The question is at which biaxial strain in the (010) plane the density of ZnAl6SiN8 (Pm) comes to 3.62 g/cm³, within 0.01 g/cm³. It is settled by PET-OMat-S calculations run in UPET. The settings open to us are limited to -1.5, -0.75, 0, +0.75 and +1.5 %.

At 0 % the result is 3.59 g/cm³. Next run: -0.75 %, chosen because the value is too low and stretching a crystal usually lowers its density. It gives 3.62 g/cm³. This is within the tolerance, so the search ends.